# Search over strain along [11-20] under uniaxial stress for the volume per atom of ScAlN2 (R-3m)

For ScAlN2 (R-3m), the strain along [11-20] under uniaxial stress giving a volume per atom of 9.909 Å³, within 0.009 Å³, was sought. The runs used r2SCAN in VASP. Runs were available for 0, +1, +2 and +3 %, and only for these.

At 0 %, the starting point, the result was 9.849 Å³. +2 % was run next and gave 9.967 Å³. It lay on the side indicated by physics, since stretching a crystal usually gives it more volume and the value so far had been too low. The straight line through the last two points crossed the target at about +1.0 %. At +1 %, the nearest setting, the result was 9.908 Å³. That met the target: at +1 %, the result was 9.908 Å³, after three runs in all.